Choice of a crystal among crystals that contain copper by bulk modulus

Which of 8 crystals that contain copper has a bulk modulus of 109 GPa, within 7 GPa? The bulk modulus is calculated with PBEsol in the unnamed code, one candidate at a time. The table gives the formation energy of the candidates, known from earlier calculations.

\begin{tabular}{lr}
\hline
candidate & formation energy (eV/atom) \\
\hline
GaCuTe2 (I-42d) & -0.24 \\
CuIrWMo (Pmm2) & -0.03 \\
MgCu2SiSe3S (Cm) & -0.57 \\
Ta2CuRu (I4/mmm) & -0.07 \\
CuAuPdSn2 (P3m1) & -0.23 \\
TiCu4Ag (F-43m) & -0.06 \\
Y2ScCu2AgO6 (C2) & -2.36 \\
Cu2HgSiTeSeS2 (Cm) & -0.29 \\
\hline
\end{tabular}

Earlier results for crystals that contain copper show that those with a higher formation energy mostly have a higher bulk modulus. This guides the choice among the candidates. The search starts with MgCu2SiSe3S, which gives 72 GPa. The result is too low. A crystal with a higher formation energy follows, GaCuTe2 at -0.24 eV/atom, and gives 56 GPa. For GaCuTe2, the result moved the wrong way. The formation energy is therefore not the only guide. To raise the result, a crystal with a higher formation energy is taken: CuIrWMo (-0.03 eV/atom). Its result is 297 GPa. The last two results, joined by a straight line, call for a formation energy near -0.19 eV/atom. Among those left, CuAuPdSn2 (-0.23 eV/atom) is closest. It gives 113 GPa. This is the crystal that was looked for, and the search stops here.